My aim was a crystal with an effective electron mass of 1.10 mₑ, within 0.02 mₑ, chosen from 12 crystals of space group Amm2. I calculated each candidate's effective electron mass in turn with LAK in VASP 6.6.1. The atomic positions and cells had been relaxed with r2SCAN before I ran these calculations. Before choosing, it helps to look at the band gap of the candidates, which earlier calculations have already supplied. The table below gathers them.

| candidate | band gap (eV) |
|---|---|
| Zr3HfS8 | 1.388 |
| Zr2HfSiO8 | 4.257 |
| Al5GaN6 | 3.892 |
| Ba2TiPbO6 | 1.021 |
| ZrHf6SnO16 | 4.918 |
| Zr3HfO8 | 4.817 |
| ZrHfPb2O6 | 3.316 |
| GeP2H5CI3 | 1.328 |
| Zr2HfGeO8 | 3.421 |
| PbZrO3 | 3.296 |
| Sc5GaN6 | 1.391 |
| SnP2H5CI3 | 1.509 |

Among crystals of space group Amm2, earlier results suggest that a larger band gap mostly goes with a larger effective electron mass. That gave me a way to choose. I started with Al5GaN6, which gives 0.33 mₑ. The result is below the target, so I picked Zr3HfO8, whose band gap is larger at 4.817 eV. It gives 0.91 mₑ. The value is too low, so the next candidate has a larger band gap: ZrHf6SnO16, at 4.918 eV, giving 1.09 mₑ. So this is the crystal the search was meant to find.